### Crystals of space group Pm: a search by band gap

The question is which of 10 crystals of space group Pm has a band gap of 2.02 eV, to within 0.10 eV. To answer it, we calculate the band gap candidate by candidate, using SCAN in VASP 6.6.1. We already have the mean atomic mass for all candidates, as listed here:

| candidate | mean atomic mass (u) |
|---|---|
| Sr2SeSO6 | 38 |
| Pb2SeSO6 | 62 |
| Si5Sn7 | 81 |
| PdPtSiGe | 101 |
| Sc3Al3Ga2N8 | 29 |
| NbSi2Sn2PbC2 | 77 |
| Ge2SeSO6 | 35 |
| Zr2HfNbSi4 | 71 |
| PdPt3Si3Ge | 106 |
| GaIn3P4 | 67 |

For crystals of space group Pm, a higher mean atomic mass mostly goes with a smaller band gap, as earlier results show. That helps us decide which candidate to try.

The first candidate is Pb2SeSO6, which gives 3.38 eV.

We are above the target, which points to a higher mean atomic mass. The next candidate is Si5Sn7, with a mean atomic mass of 81 u, and it gives 0.00 eV.

The linear estimate from the last two results is a mean atomic mass of about 70 u. Among those left, Zr2HfNbSi4 is nearest at 71 u, and its result is 0.00 eV.

That is too low, so next we try a crystal with a lower mean atomic mass: GaIn3P4, whose mean atomic mass is 67 u. It gives 1.00 eV.

Here the search comes to an end without a hit. To see why, look at the range: based on what we have computed and the rule behind the search, the mean atomic mass should sit between 62 u and 67 u. Every candidate still left lies outside it. Of the crystals we did compute, GaIn3P4 came closest, with 1.00 eV.